## Search over strain along [110] under uniaxial stress for a set volume per atom in CdS (zinc blende)

optB88-vdW calculations in CP2K are used to find the strain along [110] under uniaxial stress that gives CdS (zinc blende) a volume per atom of 26.548 Å³. A result within 0.010 Å³ counts as a match. Runs are available only at 0, +1, +2 and +3 %.

The first run, at 0 %, gives 26.449 Å³. The last result was too low. The choice of the next setting follows from the fact that stretching a crystal usually gives it more volume. That setting is +2 %. It yields 26.577 Å³. One result at 0 % and one at +2 % lie on either side of the target. The next run is at +1 %, in between. It gives 26.517 Å³. The target of 26.548 Å³ is bracketed by +1 % and +2 %. These are adjacent settings. Neither result lies within the tolerance. +2 % gives the closest value, 26.577 Å³. On a straight line between the two, the target is reached at about +1.5 %.

The complete set of runs is tabulated here in sequence.

```
strain (%)	volume per atom (Å³)
0	26.449
2	26.577
1	26.517
```